### Picking out one of the crystals that contain niobium by its shear modulus

The question is which of 13 crystals that contain niobium has a shear modulus of 121.21 GPa, within 6.00 GPa. The shear modulus is calculated for one candidate at a time with PET-MAD-S 1.6 in UPET.

The table below lists the formation energy for each candidate, taken from earlier calculations.

| candidate | structure | formation energy (eV/atom) |
|---|---|---|
| TaNbPN | P1 | −0.8459 |
| NbCu3S4 | P-43m | −0.7400 |
| Nb4Al3 | P6/mmm | −0.3632 |
| Zr3Nb3C2N4 | P4mm | −1.3950 |
| Nb6AlIn | Pm-3 | −0.1395 |
| Zr2HfNbN4 | P-6m2 | −1.8054 |
| Nb4CN3 | Pmm2 | −1.1792 |
| Hf3Nb3CN5 | P2/m | −1.4535 |
| NbSiC | P4/nmm | −0.1575 |
| Ti2NbN3 | C2/m | −1.7097 |
| TiNbSi2 | P4/mmm | −0.3842 |
| TiNb3 | P4/mmm | 0.0335 |
| TaNbC2 | P4/mmm | −0.7160 |

For crystals that contain niobium, earlier results show that the shear modulus is mostly lower where the formation energy is higher, so the search follows that trend. The search begins with NbCu3S4, for which the shear modulus is 26.85 GPa. That is too low, so the next candidate should have a formation energy that is lower: Zr2HfNbN4, with −1.8054 eV/atom. It gives 174.33 GPa. Following a linear estimate based on the last two results, a formation energy near −1.4217 eV/atom should hit the target. Among the candidates left, Zr3Nb3C2N4 (−1.3950 eV/atom) is nearest and gives 122.92 GPa. This crystal fits the requirement, so no further candidates need to be checked.